At what biaxial strain in the (001) plane does MnCdSe2 (Cm) reach a density of 4.80 g/cm³, to within 0.01 g/cm³? To find out, we run PET-OMat-S calculations in UPET at several settings. The settings available for a run are -1.6, -0.8, 0, +0.8 and +1.6 %, and nothing in between.

Running at 0 % first, we obtain 4.87 g/cm³. We know that stretching a crystal usually lowers its density. With the current value too high, the workflow steps to +0.8 % and obtains 4.83 g/cm³. Going by a straight line through the two latest results, the target should be at roughly +1.40 %. So we take +1.6 %, the nearest available, and obtain 4.78 g/cm³. This search finishes without a setting inside the tolerance. The target of 4.80 g/cm³ sits between the results of the neighbouring settings +0.8 % and +1.6 %. The better of the two is +1.6 %, giving 4.78 g/cm³, and a straight line between them meets the target at roughly +1.28 %.

The runs described above are collected below in the order they were made.

```
strain (%)  density (g/cm³)
0                      4.87
0.8                    4.83
1.6                    4.78
```